## Locating a wanted minimum direct gap among crystals that contain tin

Here the question is which of 10 crystals that contain tin reaches a minimum direct gap of 4.6 eV, within 0.2 eV. We answer it by calculating one candidate after another with r2SCAN0 in VASP 6.6.1. A prior relaxation with r2SCAN supplies the crystal structures for these calculations.

The following table gives the known mean atomic mass of all candidates.

```
candidate           mean atomic mass (u)
MnSnO3 (R-3)                        44.3
ZrSnO4 (Pnc2)                       45.7
CaTi2SnO6 (P4mm)                    35.1
Si5Sn3 (Pmm2)                       62.1
ZnIn2SnO6 (R3)                      51.0
PtSnS4 (Imma)                       73.7
TiSnO4 (Pnc2)                       38.4
NiSnO3 (R-3)                        45.1
Cu2HgSnSeS3 (Cm)                    77.7
CdCu2SnTe4 (I-42m)                 108.6
```

For crystals that contain tin, earlier results link a higher mean atomic mass to a smaller minimum direct gap in most cases, and the search relies on this link.

The first candidate is ZnIn2SnO6, and its minimum direct gap is 4.1 eV. That is too low, so the next candidate has a lower mean atomic mass: MnSnO3, at 44.3 u. It gives 3.7 eV. The result for MnSnO3 runs against the rule of thumb and moves away from the target. Since the mean atomic mass is not the whole story, the search carries on. Since the value is too low, the search moves to CaTi2SnO6, whose mean atomic mass is lower at 35.1 u. Its result is 4.4 eV. With this result, the search has found the crystal it looks for.